## A crystal with the wanted ionisation energy among films with (110) faces

We go through 11 films with (110) faces one at a time, computing the ionisation energy with r2SCAN in the unnamed plane-wave code, until one lands within 0.100 eV of 7.654 eV.

For each candidate, the mean nearest-neighbour distance is already known from earlier calculations. The table collects these values.

```
candidate,crystal structure,film,mean nearest-neighbour distance (Å)
MgZnTe2(110),–,"11 Å, Te at the surface",2.6462
Ga2GeTe(110),I-42d,12.6 Å,2.5041
Rb2Se(110),antifluorite,5.7 Å,3.3496
AgCl(110),rock salt,15.4 Å,2.7097
In2Ge2O7(110),C2/m,15.7 Å,1.8171
NbVO4(110),I4_1md,7.0 Å,1.8982
ThCl4(110),I4_1/amd,17.9 Å,2.7051
ZrGeTe4(110),Cmc2_1,11.6 Å,2.7245
ZrTiO4(110),C2/m,3.7 Å,1.8565
GaAlSb2(110),I-42d,13.0 Å,2.6496
Y2Si2O7(110),C2/m,5.4 Å,1.7300
```

For films with (110) faces, earlier results link a larger mean nearest-neighbour distance to a lower ionisation energy in most cases. That guides which candidate comes next. We start with GaAlSb2(110) and get 4.886 eV. Too low. We pick In2Ge2O7(110) with a smaller mean nearest-neighbour distance of 1.8171 Å and obtain 7.713 eV. That settles it. This crystal is the one sought, found after two runs.